For Ti2N (rutile), the c-axis Drude plasma energy depends on the biaxial strain in the (001) plane. We look for the setting that gives 4.841 eV, within 0.020 eV, using PBEsol in VASP 6.6.1. Only a fixed set of settings can be run: 0, +1.2, +2.4 and +3.6 %.

The search begins at 0 %, and this run gives 5.053 eV. The first setting tried was the outermost one available. The value it produced was too high. Only one direction is left open. The next run uses +2.4 % and returns 4.806 eV. One side of the target is covered by 0 %, the other by +2.4 %. The next run, at +1.2 %, sits between them and gives 4.892 eV. The settings +1.2 % and +2.4 % are neighbours, and the target of 4.841 eV lies between their results. Neither result is within the tolerance, though. The closest is +2.4 %, with 4.806 eV. A straight line between the two results reaches the target at about +1.9 %.